The task is to find the biaxial strain in the (001) plane at which HfTi3O8 (Cm) has a band gap of 2.11 eV, to within 0.03 eV. The answer is sought through PBE calculations in GPAW 26.7.0. The available runs are limited to the settings -2.25, -1.5, -0.75 and 0 %.

The first calculation, at 0 %, yields 2.04 eV. The search began at the end of the range. That first value was too low. So the remaining settings all lie on one side. Next comes -1.5 %, which gives 2.34 eV. The target lies between the results at -1.5 % and 0 %, so the next run is at -0.75 %, between them. It gives 2.21 eV. The target of 2.11 eV lies between the results for -0.75 % and 0 %, which are neighbouring settings, but neither falls within the tolerance. The closer of the two is 0 %, at 2.04 eV. A linear interpolation between them reaches the target at about -0.31 %.